### TaNbPtRu5 (Pmm2): finding the biaxial strain in the (001) plane that gives the wanted mean nearest-neighbour distance

This page records a search for the biaxial strain in the (001) plane that brings the mean nearest-neighbour distance of TaNbPtRu5 (Pmm2) to 2.654 Å (tolerance 0.003 Å), using PBEsol in SIESTA. Runs are possible at -3, -2, -1 and 0 % and at no other settings.

First run: -2 %, result 2.682 Å. The result so far is too high. Since stretching a crystal usually moves its atoms apart, I moved to -3 %, which gives 2.655 Å. This meets the target of 2.654 Å within the tolerance, and I stopped after two runs.